At which share of Zn replaced by Mg does Zn2SiSnO6 (R3) have a volume per atom of 10.186 Å³, within 0.002 Å³? This is determined with PBEsol calculations in VASP 6.6.1. Calculations can be set up at 0, 25, 50, 75 and 100 % and at no other settings.

Run 1 is at 25 %: 10.180 Å³. The first value was too low. A run at 75 %, made to find the direction, gives 10.079 Å³. Reversing direction to 0 % gives 10.185 Å³. This is close enough to 10.186 Å³. The search is complete.

The table below lists all runs described above, in the order in which they were made.

| share replaced (%) | volume per atom (Å³) |
|---|---|
| 25 | 10.180 |
| 75 | 10.079 |
| 0 | 10.185 |